At which strain along [001] under uniaxial stress does the transverse strain of Cd2SeS (P4/mmm) reach −0.202 %, within 0.040 %? We answer this with PBEsol+SOC calculations in the unnamed code. The choice is limited to -1.6, -0.8, +0.8 and +1.6 %, the only settings at which runs can be made.

Start with −0.8 %: the result is 0.221 %.
Because a crystal that is stretched in one direction usually shrinks across it, a value that is too high points to +0.8 %. That run gives −0.205 %.
This meets the target within the tolerance, and the search ends.
For exactly −0.202 %, interpolation between the runs gives about +0.789 %.